**Selection from crystals that contain sodium by effective electron mass**

For 12 crystals that contain sodium, the aim was to find one with an effective electron mass of 0.55 mₑ, within 0.03 mₑ. The effective electron mass was obtained one candidate at a time, with PBEsol in GPAW. All structures used here had first been relaxed with PBE.

For each candidate the band gap was known beforehand from earlier calculations, as shown in the following table.

```
candidate     structure  band gap (eV)
NaLiN2O6            R-3           2.96
NaAlS2             P3m1           0.60
Na3Li2Cl5          C2/m           5.13
Na2HCl           P4/mbm           2.59
Na2TeO4            Fddd           2.24
K2Na3Ag3Se4          Cm           0.87
Na3BiSbCl9         P3m1           2.43
Ba2NaLiSb2        P-62m           0.70
NaCu2AuHg2I8       F222           0.51
NaLiAs2F12         R-3m           4.62
Na3LiBrCl3          R3m           4.43
Na3LiBr2Cl2        Cmm2           4.16
```

Earlier results for crystals that contain sodium show that those with a larger band gap mostly have a larger effective electron mass, and this was used to guide the choice of candidates.

1. The first calculation was done for Na3LiBrCl3 and gave an effective electron mass of 0.59 mₑ.
2. To bring the result down, Na3LiBr2Cl2 was taken next, as its band gap of 4.16 eV is smaller. It gave 0.54 mₑ.

With this value the target of 0.55 mₑ is reached within the tolerance, and this crystal was taken as the answer after two runs.